## Determination of the biaxial strain in the (010) plane at which PtMo (Pmma) attains a target Fermi velocity

Target: a Fermi velocity of 3.59 ×10⁵ m/s (tolerance 0.01 ×10⁵ m/s) for PtMo (Pmma), adjusted through the biaxial strain in the (010) plane. Method: LDA, Elk 10.4.9. Structural relaxation was carried out beforehand with r2SCAN. The computed settings are restricted to -2.4, -1.6, -0.8 and 0 %.

Starting at 0 %, the calculation gives 3.67 ×10⁵ m/s. A value that is too high at the very end of the range leaves only the settings on one side to be tried, and the search accordingly moved to -1.6 %, where the result was 3.51 ×10⁵ m/s. The last two results, connected by a straight line, meet the target at about -0.80 %. At -0.8 %, the closest available setting, the result is 3.58 ×10⁵ m/s. The deviation from the target of 3.59 ×10⁵ m/s is within the tolerance, and the search ends after three runs.